At which share of Cu replaced by V does the distance to the site's neighbours of Al2Cu (I4/mcm) reach 2.570 Å, within 0.002 Å? Calculations with r2SCAN in VASP 6.6.1 answer this. We can compute the crystal only at 0, 6.25, 12.5 and 25 %.

Starting at 12.5 %, we get 2.565 Å. Too low. To find the direction, we add a run at 0 % and obtain 2.524 Å. Wrong direction. We switch to the other side with 25 % and obtain 2.571 Å. That is within the tolerance, so the search stops here.